# Setting the mean nearest-neighbour distance of TiSi (Cmmm) by varying the thickness of a film with (100) faces

We search for the thickness of a film with (100) faces that sets the mean nearest-neighbour distance of TiSi (Cmmm) to 2.6664 Å within 0.0020 Å. Each run uses r2SCAN in VASP 6.6.1. Calculations are available only at 3.6, 5.4, 7.2 and 9 Å.

Our first run uses 5.4 Å and returns 2.6470 Å.

The first value is too low. To learn which way to move, we run at 3.6 Å. This gives 2.6655 Å.

With this result inside the tolerance, the search stops.